## Finding the right biaxial strain in the (0001) plane for a chosen density in MoSiC2 (P6_3mc)

At which biaxial strain in the (0001) plane does the density of MoSiC2 (P6_3mc) reach 5.19 g/cm³, give or take 0.01 g/cm³? Calculations with PBEsol in VASP 6.6.1 can answer that. Only -1, 0, +1 and +2 % are available as settings for the runs.

At -1 %, the first calculation comes out at 5.42 g/cm³. Physics gives a clear hint here, since stretching a crystal usually lowers its density. As the value so far is too high, the next step is +1 %, which yields 5.27 g/cm³. Drawing a straight line through the last two results puts the target near +2.1 %. We take +2 %, the closest setting on offer, and get 5.19 g/cm³. This is close enough to the target of 5.19 g/cm³, and the search stops.